Which of 10 crystals of two elements has a mean nearest-neighbour distance of 2.65 Å, within 0.03 Å? The mean nearest-neighbour distance is calculated with r2SCAN+D3(BJ) in VASP 6.6.1, one candidate at a time.

Before the search begins, the mean atomic mass is already available for every candidate, as shown below.

```
candidate  structure  mean atomic mass (u)
BaGe2      CdI2 type                  94.2
ZrSe2       I4_1/amd                  83.1
WS2         P6_3/mmc                  82.7
LiC          WC type                   9.5
As4Se3          R-3m                  76.7
Bi3Se4          R-3m                 134.7
MgBr2      CdI2 type                  61.4
HgBr       rock salt                 140.2
Ge11Sn          P3m1                  76.5
PCl5          P4/nmm                  34.7
```

To choose among the candidates, we use what earlier results for crystals of two elements show: a higher mean atomic mass mostly comes with a larger mean nearest-neighbour distance.

The search starts with PCl5, which gives 2.06 Å.

Because this is too low, we try BaGe2, which has a higher mean atomic mass (94.2 u), and obtain 2.83 Å.

Joining the last two results by a straight line, the target falls at a mean atomic mass of roughly 80.3 u. Among those left, WS2 with 82.7 u is nearest, and its result is 2.41 Å.

A straight line through the last two results puts the target at a mean atomic mass of about 89.3 u. Of the candidates left, ZrSe2 comes nearest (83.1 u), and it gives 2.66 Å.

With this result the search is complete, and this is the crystal that was looked for.